The candidates are 9 point defects in crystals that contain silver. The goal is a change in volume per atom of 3.492 %, within 0.100 %. Each candidate is calculated separately with PBEsol in VASP. The following table lists the distance to the site's neighbours of each candidate. These values come from earlier calculations.

| candidate | crystal structure | defect | mean distance to neighbours (Å) |
|---|---|---|---|
| Ag2BrCl | R-3m | Pb-doped, cell of 28 atoms | 2.954 |
| Ag3As | P6_3cm | Se-doped, cell of 24 atoms | 2.926 |
| RbAgF3 | I4/mcm | 16.7% O | 1.963 |
| Al4Co2AgRu | R-3m | Au-doped, cell of 32 atoms | 2.802 |
| Co7Ag3Rh2 | P3m1 | 4.76% Al | 2.649 |
| Cu4Ag3Pt | Pmm2 | 12.5% Pd | 2.696 |
| VAg3O4 | C2/c | Mg-doped, cell of 32 atoms | 2.030 |
| Ag | hcp | Mg-doped, cell of 36 atoms | 2.868 |
| AgAuPd2 | P2/m | Pt-doped, cell of 32 atoms | 2.803 |

Among point defects in crystals that contain silver, a larger distance to the site's neighbours mostly goes with a larger change in volume per atom. The search uses this to choose the next candidate. Candidate one is Cu4Ag3Pt with 12.5% Pd. It yields 1.598 %. The value is too low. Pb-doped Ag2BrCl is calculated next, because its distance to the site's neighbours of 2.954 Å is larger. The result is 3.445 %. This is the crystal the search was looking for. It was found after two runs.